## Finding the share of Mg replaced by Cu for a target density of states near the Fermi level in MgO (rock salt)

We look for the share of Mg replaced by Cu at which MgO (rock salt) has a density of states near the Fermi level of 0.41 states/eV per atom. A deviation of up to 0.04 states/eV per atom is accepted. The calculations use WC in FLEUR. The geometries come from an earlier relaxation with r2SCAN, a separate method. Runs can be carried out at 25, 50, 75 and 100 % and at no other settings.

A first calculation at 50 % yields 0.34 states/eV per atom. This is too low. With one run, the right direction is unknown. The second run uses 25 %. Its result is 0.17 states/eV per atom. The direction was wrong. The next run goes the other way, to 75 %. It gives 0.53 states/eV per atom. Between 50 % and 75 % the result passes the target of 0.41 states/eV per atom. Neither of these neighbouring settings lands within the tolerance. There is no further setting between them. The closest is 50 %, giving 0.34 states/eV per atom. Linear interpolation places the target at about 59 %.